# A search over the share of Ge replaced by C for a target lattice parameter c in Si3Ge4Sn (Cm)

For Si3Ge4Sn (Cm), the task is to find the share of Ge replaced by C at which the lattice parameter c comes to 6.7779 Å, give or take 0.0300 Å. The runs were done with PBE in VASP. Since the calculations can only be done at 0, 6.25, 12.5 and 25 %, the question really comes down to which of these settings gets closest.

At 25 %, the starting point, the result is 6.7255 Å. Starting at an extreme setting has a useful consequence here: the value was too low, so every remaining candidate lies on the same side. The next run used 12.5 % and returned 6.8532 Å. Between 12.5 % and 25 % there is no setting left to try, and neither result is within the tolerance of the target. The target, 6.7779 Å, lies between them. The nearest result is that of 25 %, 6.7255 Å, and a linear interpolation puts the crossing at about 19.9 %.